**Tuning the transverse strain of CaCdBr4 (P2/m) through the strain along [001] under uniaxial stress**

The aim of this part of the work was to locate the strain along [001] under uniaxial stress for which the transverse strain of CaCdBr4 (P2/m) equals -0.698 % within a tolerance of 0.090 %. The calculations were carried out with PBE+D3(BJ) in the unnamed plane-wave code. Since runs are possible only at -3, -1.5, +1.5 and +3 %, the answer is restricted to these values.

The first calculation, at +1.5 %, gives -0.448 %.

It is known that a crystal that is stretched in one direction usually shrinks across it. As the current result was too high, this pointed to +3 % as the next setting, and the run there gave -0.885 %.

Between the neighbouring settings +1.5 % and +3 % the result passes the target of -0.698 %, yet neither setting gives a value within the tolerance, so the search concluded without a match. The nearer result belongs to +3 % (-0.885 %), and interpolating linearly suggests the target would be met at about +2.4 %.